# Screening of crystals that contain magnesium for a chosen formation energy

I wanted to find which of 13 crystals that contain magnesium has a formation energy of -1.7778 eV/atom, within 0.1000 eV/atom, calculating the formation energy for one candidate at a time with PBEsol in GPAW 26.7.0. For every candidate, the mean atomic mass was known beforehand. It is listed below.

```
candidate	structure	mean atomic mass (u)
La2MgTiO6	P4/mmm	44.6
Mg6SiO8	P6_3mc	20.1
Mg3Cu3P4	P-43m	38.7
Mg4Te2SeS	Pmm2	57.9
Mg2ZnCuO4	Pmmm	30.2
Ca2MgP2H4O10	P-1	17.4
MgZnCd2S4	P3m1	55.3
MgCd2Pb	P6_3/mmc	114.1
YMgScOs	F-43m	87.1
Mg3ZnSi2O8	P-3m1	23.0
MgZrN2	Ima2	35.9
MgMnO2	P4/mmm	27.8
Mg6SnAs	Amm2	42.4
```

I guide the choice by a trend seen in earlier results for crystals that contain magnesium: those with a higher mean atomic mass mostly have a higher formation energy. My first calculation was for MgCd2Pb. It gave 0.1391 eV/atom. The result is above the target. Next came Mg4Te2SeS, with a lower mean atomic mass of 57.9 u, which gave -1.0364 eV/atom. A straight line through the last two results puts the target at a mean atomic mass of about 22.5 u. Of the remaining candidates, Mg3ZnSi2O8 comes nearest (23.0 u), and it gave -2.5665 eV/atom. By a linear estimate from the last two results, the target corresponds to a mean atomic mass near 41.0 u. The closest candidate left is Mg6SnAs, at 42.4 u. It gave -0.1304 eV/atom. Linear estimate: mean atomic mass of about 29.3 u. Nearest remaining candidate: Mg2ZnCuO4, 30.2 u. Result: -1.8284 eV/atom. That matches the target of -1.7778 eV/atom within the tolerance, so this is the crystal I was after.